Finding the biaxial strain in the (001) plane that gives RbCl (rock salt) a chosen band gap

Suppose we want the band gap of RbCl (rock salt) to be 5.57 eV, within 0.02 eV. At which biaxial strain in the (001) plane does this happen? We find out through calculations with r2SCAN, run in GPAW. Before these calculations, the crystal structures had already been relaxed with a different method, PBEsol. Only -3, -1.5, 0, +1.5 and +3 % are available as settings for the runs, and any answer must be chosen from among them.

At 0 %, the starting point of the search, the result is 5.66 eV. This is too high, but from a single run we cannot yet tell which way to go, so we make a second run at +1.5 %. It gives 5.56 eV. That result is close enough to the target, 5.57 eV, and the search ends after two runs. Interpolating between the calculated points, we estimate that the value would be exactly 5.57 eV at roughly +1.35 %.